Target: density of CaOsO3 (I4/mcm) at 7.588 g/cm³ ± 0.004 g/cm³. Variable: strain along [110] under uniaxial stress. Method PBE, program VASP 6.6.1. Runs are available only at 0, +0.75, +1.5 and +2.25 %.

First run at 0 % gives 7.673 g/cm³. The result is too high, and stretching a crystal usually lowers its density. That points to +1.5 %, which was run next and gives 7.616 g/cm³. A line through the last two results gives about +2.24 %. Nearest setting is +2.25 %, result 7.588 g/cm³. The result is close enough to 7.588 g/cm³. Search ends.